## Finding the share of S replaced by Se that sets the mean nearest-neighbour distance of InS (R-3m)

We look for the share of S replaced by Se that brings the mean nearest-neighbour distance of InS (R-3m) to 2.5407 Å. A deviation of 0.0040 Å is allowed. The method is MACE-MPA-0+D3(BJ), in MACE. Runs are possible only at 0, 12.5, 62.5, 87.5 and 100 %.

We begin at 0 % and get 2.5332 Å.

Run one used an end setting and came out too low. That leaves settings on one side only. Next is 12.5 %, which gives 2.5421 Å. This is within the tolerance of the target value. We stop here after two runs.